## Control of the minimum direct gap of LiAlO2 (R-3m) through the pressure

At what pressure does the minimum direct gap of LiAlO2 (R-3m) come to 6.450 eV, within 0.040 eV? Calculations with PBE in Quantum ESPRESSO provide the answer. Only a fixed set of settings could be run, namely 0, 3, 6 and 12 GPa.

My first calculation was made at 0 GPa and gave 6.255 eV.

At the extreme setting used first, the result came out too low. This left settings on one side only, and the following run, at 6 GPa, gave 6.659 eV.

A straight line through the last two runs reaches the target at about 2.9 GPa. The nearest available setting is 3 GPa, and it gave 6.466 eV.

With this value inside the tolerance, I ended the search, having made three runs.

The runs described above are listed below in the order in which I carried them out.

```json
[
  {"pressure (GPa)": 0, "minimum direct gap (eV)": 6.255},
  {"pressure (GPa)": 6, "minimum direct gap (eV)": 6.659},
  {"pressure (GPa)": 3, "minimum direct gap (eV)": 6.466}
]
```